Calculations with SevenNet-0, carried out in SevenNet 0.13.0 for one candidate after another, are used to find which of 11 crystals of the CdI2 type has a maximum zone-centre phonon frequency without LO shift of 152 cm⁻¹ within 10 cm⁻¹. Values of the volume per atom, known from earlier calculations, are available for all candidates and are gathered below.

| candidate | volume per atom (Å³) |
|---|---|
| Ti2N | 12.4 |
| Al2Ni | 13.8 |
| BaGe2 | 28.9 |
| Co2Rh | 12.0 |
| Co2Ni | 10.9 |
| BaSn2 | 36.8 |
| Al2Ru | 14.5 |
| Ta2C | 14.0 |
| Al2Co | 13.7 |
| CoAg2 | 15.5 |
| NbMo2 | 16.7 |

Within crystals of the CdI2 type, earlier results show the maximum zone-centre phonon frequency without LO shift mostly falling as the volume per atom rises, so that a larger volume per atom points to a lower maximum zone-centre phonon frequency without LO shift. This guides the selection.

The first candidate is Co2Ni, whose maximum zone-centre phonon frequency without LO shift comes out at 270 cm⁻¹.

Above the target as it is, this result calls for a crystal with a larger volume per atom. The choice falls on NbMo2, with 16.7 Å³, which gives 155 cm⁻¹.

Since this falls within the tolerance, the search is complete and this crystal is the answer.